For a set of 11 crystals of four elements, a candidate with a volume per atom of 22.4 Å³, within 0.5 Å³, was sought. The calculations were performed with the unnamed code and PBE+D3(BJ), one candidate at a time. The mean atomic mass of each candidate, which is already known, is listed in the following table.

```
candidate           mean atomic mass (u)
ZrTi2SnTe8 (P2/m)                    111
NbMoSe2S2 (P3m1)                      68
TaSnSe2S2 (Pm)                        87
NbReSe2S2 (P3m1)                      84
TiSi2SnS8 (P-42m)                     40
Bi2Sb2Te5Se (Pm)                     138
SbAs3Te3Se3 (Pm)                      97
SiGePb2N4 (P3m1)                      71
Al2B2P3N (Imm2)                       23
Zr4Te3Se3S2 (P3m1)                    87
Zr2Hg2P3Cl3 (C2/m)                    78
```

Candidates were selected with the help of earlier results for crystals of four elements, which show that a higher mean atomic mass mostly coincides with a larger volume per atom.

For SiGePb2N4, the first candidate, the volume per atom was calculated as 15.8 Å³. The result lay below the target. Accordingly, a candidate with a higher mean atomic mass was selected, namely ZrTi2SnTe8 (111 u), which gave 28.1 Å³. This result is too high, so a crystal with a lower mean atomic mass was chosen next: Zr2Hg2P3Cl3, whose mean atomic mass is 78 u. It gave 22.6 Å³. The target is met by Zr2Hg2P3Cl3, with a value of 22.6 Å³, after three runs.